**Picking a crystal from films that contain silver by its electron affinity**

Which of 12 films that contain silver had an electron affinity of 5.1 eV, within 0.1 eV? To find out, we calculated the electron affinity of one candidate at a time, using LDA in GPAW.

We began by looking up the band gap of each candidate, which earlier calculations had already provided. These values are collected here.

| candidate | crystal structure | film | band gap (eV) |
|---|---|---|---|
| Cu3AgO2(110) | Cmce | 8.7 Å | 0.214 |
| Ag6SeO2(111) | – | 8 Å, Se at the surface | 0.962 |
| AlAgTe2(110) | I-42d | 13.2 Å | 1.387 |
| Ag6SO2(111) | – | 8 Å, S at the surface | 1.003 |
| LiAgS(100) | Cmcm | 4.5 Å | 2.258 |
| NaAg2SbS4(100) | I-42m | 6.1 Å | 1.285 |
| BeGaAgS3(100) | P-1 | 9.7 Å | 0.600 |
| AgGaS2(110) | I-42d | 4.0 Å | 2.441 |
| KNa2AgH4(110) | – | 10 Å, Ag at the surface | 0.962 |
| AgInTe2(110) | I-42d | 6.7 Å | 0.669 |
| CsAg2Cl3(110) | – | 8 Å, Ag at the surface | 0.447 |
| Ag2HgSiTe4(100) | I-42m | 9.3 Å | 0.411 |

Our choice was guided by earlier results for films that contain silver. In those, a larger band gap had mostly come with a smaller electron affinity.

The first candidate was NaAg2SbS4(100), and its electron affinity came out as 4.1 eV.

Too low. We moved to a crystal with a smaller band gap and chose BeGaAgS3(100), at 0.600 eV. Its result was 5.4 eV.

From a linear estimate through the last two points, the target lay near a band gap of 0.758 eV. The nearest candidate left was AgInTe2(110), with 0.669 eV. Its result was 4.7 eV.

After three runs, the search ended without finding the crystal. The results, together with the rule we followed, put its band gap between 0.600 eV and 0.669 eV. None of the remaining candidates lay in that window. The nearest value we obtained was 5.4 eV, for BeGaAgS3(100).